**Searching crystals that contain indium for a wanted effective electron mass**

The goal is to find, among 10 crystals that contain indium, one with an effective electron mass of 0.148 mₑ to within 0.010 mₑ. We compute the effective electron mass candidate by candidate, using PBE in Quantum ESPRESSO.

We can write down the minimum direct gap for each candidate, since earlier calculations already give it:

| candidate | structure | minimum direct gap (eV) |
|---|---|---|
| AlGaIn2P4 | P3m1 | 0.68 |
| In2Cd3GeO8 | Cm | 0.49 |
| YSc4Al2InN8 | Cm | 2.36 |
| Ga3In3WO12 | R3 | 2.17 |
| ScIn2N3 | P-3m1 | 1.04 |
| Al3InO6 | R3 | 3.60 |
| NaInO2 | R-3m | 1.99 |
| AlInO3 | R32 | 2.64 |
| ScInO3 | R3c | 2.71 |
| Al3In5N8 | P3m1 | 0.34 |

So for crystals that contain indium, earlier results say the minimum direct gap and the effective electron mass mostly rise together. A larger minimum direct gap tends to mean a larger effective electron mass, and we pick on that basis. First up is AlInO3, at 0.256 mₑ. The result exceeds the target, and the search turns to a smaller minimum direct gap. The choice is NaInO2, at 1.99 eV, which yields 0.270 mₑ. That didn't go as expected. With NaInO2 we landed further from the target, so clearly the minimum direct gap isn't all that matters. Since the result is too high, I moved to AlGaIn2P4, whose minimum direct gap is smaller at 0.68 eV. The result is 0.110 mₑ. If the change between the last two results were linear, the target would sit at a minimum direct gap of about 0.99 eV. Among those left, ScIn2N3 is closest at 1.04 eV. It gives 0.148 mₑ. So the search is over, since this crystal is the one being looked for.